Take Mg3ZnO4 (Cmmm). Which strain along [100] under uniaxial stress gives it a band gap of 4.928 eV, to within 0.006 eV? We'll find out by running HSE06@PBE in GPAW. The geometries here were relaxed with PBE first. These calculations used them as they were. Runs are possible at 0, +0.5, +1 and +1.5 %. That's the full list.

First run: 0 %. Result: 5.001 eV. Too high at the extreme setting. So we can drop that end and look only the other way. +1 % is next. The result is 4.941 eV. We're closer, but not there yet. Keep going, to +1.5 %. That gives 4.911 eV. No setting hits the target. 4.928 eV falls between the results of +1 % and +1.5 %, which are neighbours. Both miss the tolerance. +1 % comes closest, at 4.941 eV. Drawing a line between them, we would hit the target near +1.22 %.